### On the biaxial strain in the (100) plane required for a chosen density in Ga2InN3 (Cm)

For Ga2InN3 (Cm), we seek the biaxial strain in the (100) plane that yields a density of 6.49 g/cm³ to within 0.02 g/cm³, by means of PET-OMAD-S+D3(BJ) calculations in UPET. Runs are available exclusively at -2, -1, 0, +1 and +2 %, and no intermediate settings were examined.

At 0 %, the first run returns 6.57 g/cm³. The present value is too high. Because stretching a crystal usually lowers its density, the appropriate next setting is +2 %, and this yields 6.39 g/cm³. A linear estimate from the two latest runs gives approximately +0.9 %. Running at the nearest available setting, +1 %, yields 6.48 g/cm³. The result agrees with 6.49 g/cm³ to within the tolerance, so the search ends here, after three runs in total.